### Searching crystals of space group R3m for a wanted band gap

We looked for a crystal with a band gap of 1.11 eV, give or take 0.09 eV, among 11 crystals of space group R3m. Candidates were calculated one by one with r2SCAN in the unnamed code.

Earlier calculations give the formation energy of each candidate, listed below.

| candidate | formation energy (eV/atom) |
|---|---|
| Si3Ge4C | 0.318 |
| Al2In2SbAs5 | -0.267 |
| Zn5Cd2Se7 | -0.799 |
| MgZn4Te5 | -0.652 |
| Al2In3Sb5 | -0.237 |
| TaMoN | -0.558 |
| AlN | -1.618 |
| AgInTe2 | -0.311 |
| ScZnAsSe | -0.959 |
| Al3InBAs5 | -0.300 |
| Sc2AlIn2N5 | -1.040 |

For crystals of space group R3m, earlier results point to a rule: a higher formation energy usually means a smaller band gap. That guides the choice of candidates.

We start with MgZn4Te5, which gives 1.83 eV. The result is above the target, so the next candidate should have a higher formation energy. AgInTe2, with -0.311 eV/atom, comes out at 0.00 eV. The last two results, joined by a straight line, point to a formation energy near -0.518 eV/atom. Of the remaining crystals, TaMoN fits best (-0.558 eV/atom). Its result is 0.00 eV. This search comes up empty. The results from three runs and the selection rule put the wanted formation energy between -0.652 eV/atom and -0.558 eV/atom, and no remaining candidate has a value in that span. For reference, the closest was MgZn4Te5 at 1.83 eV.